Which of the 11 crystals that contain magnesium reaches a lattice thermal conductivity at 300 K of 25 W/(m K), within 1 W/(m K)? We answer this by calculating candidates one at a time with PET-MAD-S 1.6 in UPET. The mean atomic mass is already known for each candidate and is listed in the table below.

| candidate | structure | mean atomic mass (u) |
|---|---|---|
| MgZn3Se4 | I-42m | 67.0 |
| MgCd2O3 | P-3m1 | 49.5 |
| MgZnSe2 | Pmc2_1 | 61.9 |
| MgTe | zinc blende | 76.0 |
| MgSe | rock salt | 51.6 |
| SrMg2Bi2 | P-3m1 | 110.8 |
| KMgBi | P4/nmm | 90.8 |
| MgCdS2 | P-4m2 | 50.2 |
| Mg2PN3 | Cmc2_1 | 20.3 |
| CaMg2Sb2 | P-3m1 | 66.4 |
| MgZn3S4 | I-42m | 43.6 |

Earlier results for crystals that contain magnesium show that those with a higher mean atomic mass mostly have a lower lattice thermal conductivity at 300 K. We use this to guide the choice of candidates.

1. For the first candidate, MgZnSe2, the result is 14 W/(m K).
2. That is too low, so the next candidate should have a lower mean atomic mass. We chose Mg2PN3, whose mean atomic mass is 20.3 u, and it gives 25 W/(m K).

This is within the tolerance, so this crystal is the one sought.